### Finding the biaxial strain in the (110) plane at which RbBr (rock salt) reaches a target minimum direct gap

Goal: find the biaxial strain in the (110) plane that gives RbBr (rock salt) a minimum direct gap of 4.683 eV, to within 0.008 eV. Method: r2SCAN in Quantum ESPRESSO. Geometry: relaxed with PBE before the calculations shown here. Runs are possible only at -1.5, 0, +1.5 and +3 %.

Starting at 0 % gives 4.664 eV.

The value is too low. We do not yet know the direction, so we try −1.5 %. This gives 4.686 eV. The result lies within the tolerance, so the search is over.